Screening crystals of space group Pm for a target minimum direct gap

We sought, among 10 crystals of space group Pm, a crystal with a minimum direct gap of 1.839 eV to within 0.200 eV. Candidates were calculated one after another with HSE06@PBE using GPAW. These calculations were performed on structures relaxed earlier with LDA. The known values of the mean atomic mass for the candidates are given in the following table.

```
candidate     mean atomic mass (u)
BaCaZr2O6                     45.6
Hg4ICl7                       98.1
Cd8Se3S5                      81.0
HfSi2GeSn2N8                  46.9
Zn3BeCd4S8                    57.0
Cd8Se7S                       92.8
Sr4ICl7                       60.5
HfSi5N8                       30.8
GaIn7As2P6                    75.6
BaZr2PbO6                     62.3
```

Earlier results establish a tendency within crystals of space group Pm: those with a higher mean atomic mass mostly have a smaller minimum direct gap. The candidates were chosen with this in mind.

The search started with Cd8Se7S, whose minimum direct gap comes out as 1.568 eV.

The value lies below the target. The next candidate, Cd8Se3S5, has a lower mean atomic mass of 81.0 u and gives 1.778 eV.

This crystal thus satisfies the target of 1.839 eV within the tolerance and is the one sought.